### Selection among crystals of space group Fm-3m that contain oxygen by density

Calculations with SevenNet-l3i5 in SevenNet, performed for one candidate at a time, were used to find which of 12 crystals of space group Fm-3m that contain oxygen has a density of 6.203 g/cm³, within 0.100 g/cm³.

For every candidate, the mean atomic mass is available beforehand, as listed below.

```
candidate  mean atomic mass (u)
Ca2MgTeO6                  32.8
NiWPb2O6                   75.3
NaLaRu2O6                  46.0
Sr2HfSnO6                  56.8
ZrHfPb2O6                  78.0
TaAuPb2O6                  88.8
Ba2MgTeO6                  52.3
ScPb2SbO6                  67.7
TaTlPb2O6                  89.6
ZrTiPb2O6                  64.9
LaNbPb2O6                  74.2
KLiTa2O6                   50.4
```

Earlier results for crystals of space group Fm-3m that contain oxygen show that those with a higher mean atomic mass mostly have a higher density, and this trend guided the choice of candidates.

Starting with TaTlPb2O6, we obtain a density of 9.946 g/cm³. Being too high, the value calls for a lower mean atomic mass. For Ba2MgTeO6, with 52.3 u, the result is 6.213 g/cm³. No other candidates were needed, because this crystal meets the target of 6.203 g/cm³ within the tolerance.